**Finding the biaxial strain in the (001) plane that gives MgGeN2 (Pna2_1) the wanted density**

I want to find the biaxial strain in the (001) plane at which MgGeN2 (Pna2_1) has a density of 4.502 g/cm³, to within 0.010 g/cm³. The runs use LDA in VASP. For reference, the settings that can be run are -3, -2, -1 and 0 %. Values in between cannot be computed directly.

I start at −2 %, which gives 4.635 g/cm³. The value so far is too high. Since stretching a crystal usually lowers its density, the next run moves to 0 %, which gives 4.509 g/cm³. The target of 4.502 g/cm³ is now met within the tolerance, so the search ends after two runs.